# Finding the strain along [1-100] under uniaxial stress that gives ZnAlSbTe (R3m) a target volume per atom

At which strain along [1-100] under uniaxial stress does the volume per atom of ZnAlSbTe (R3m) reach 28.444 Å³, within 0.030 Å³? Answered by PBEsol calculations in the unnamed plane-wave code. Runs are possible only at -2, -1, 0, +1 and +2 %.

The first setting, -2 %, gives 28.301 Å³.

So far the value is too low. It is known that stretching a crystal usually gives it more volume, so the next run uses -1 % and gives 28.431 Å³. The target of 28.444 Å³ is met within tolerance, so the search stops here.